## Ru (hcp): steering its mean nearest-neighbour distance with the thickness of a film with (0001) faces

Calculations with PBE in Quantum ESPRESSO 7.5 are used to find the thickness of a film with (0001) faces at which the mean nearest-neighbour distance of Ru (hcp) comes to 2.604 Å, within 0.004 Å. The available runs cover 4.3, 8.6, 12.9 and 17.2 Å and nothing in between.

We start at 4.3 Å and obtain 2.528 Å. The search began at one boundary of the settings, where the value proved too low. Moving to the only side left, it tries 12.9 Å and finds 2.615 Å. One result at 4.3 Å lies on one side of the target and one at 12.9 Å on the other, so we run at 8.6 Å in between and obtain 2.605 Å. With the target reached within the tolerance, no further runs are needed. In total the search took three runs.